**The strain along [001] under uniaxial stress that brings In3Au2Pd2Sn (Amm2) to the wanted mean nearest-neighbour distance**

For In3Au2Pd2Sn (Amm2), I look for the strain along [001] under uniaxial stress at which the mean nearest-neighbour distance comes to 2.7639 Å, within 0.0010 Å, using LDA in VASP 6.6.1. I can run the calculations at -1.2, 0, +1.2 and +2.4 % and at no other settings.

The first run, at 0 %, gives 2.7511 Å. At this point the result is too low, and stretching a crystal usually moves its atoms apart. That points to +2.4 %, and the run there gives 2.7636 Å. That is within the tolerance, and the search stops here.